**Finding a target effective hole mass within crystals of space group Pmm2**

Using LDA in CP2K, we calculate the effective hole mass of 10 crystals of space group Pmm2 one by one until a value of 0.559 mₑ, within 0.030 mₑ, is found.

As a starting point, the table below gives the minimum direct gap of each candidate, taken from earlier calculations.

```json
[
  {"candidate": "Zn6Te2SeS3", "minimum direct gap (eV)": 1.1},
  {"candidate": "Al2GaBN4", "minimum direct gap (eV)": 3.0},
  {"candidate": "ZnCd2SnO4", "minimum direct gap (eV)": 1.6},
  {"candidate": "MgZnI2Br2", "minimum direct gap (eV)": 2.2},
  {"candidate": "AlGa3SbP3", "minimum direct gap (eV)": 0.7},
  {"candidate": "VInPb2O6", "minimum direct gap (eV)": 1.2},
  {"candidate": "Y2AlGaN4", "minimum direct gap (eV)": 1.4},
  {"candidate": "GaB3As2N2", "minimum direct gap (eV)": 1.1},
  {"candidate": "AlGa3SbAs3", "minimum direct gap (eV)": 0.4},
  {"candidate": "Ga4AsP3", "minimum direct gap (eV)": 1.3}
]
```

In crystals of space group Pmm2, as earlier results show, those with a larger minimum direct gap mostly also have a larger effective hole mass. The search is directed accordingly.

A first calculation for AlGa3SbP3 yields 0.192 mₑ. With the result below the target, we continue with GaB3As2N2, whose minimum direct gap is larger at 1.1 eV. It gives 0.281 mₑ. A straight line through the last two results puts the target at a minimum direct gap of about 2.3 eV. Of the crystals left, MgZnI2Br2 comes nearest, with 2.2 eV, and gives 1.045 mₑ. Since the result is too high, the next candidate should have a smaller minimum direct gap. We choose ZnCd2SnO4, with 1.6 eV, and obtain 3.957 mₑ. Against the expected trend, ZnCd2SnO4 moves the result away from the target, which shows that the minimum direct gap is not all that counts. We continue the search. With the result above the target, we continue with VInPb2O6, whose minimum direct gap is smaller at 1.2 eV. It gives 0.573 mₑ. This crystal matches the target of 0.559 mₑ within the tolerance and is the one that was looked for.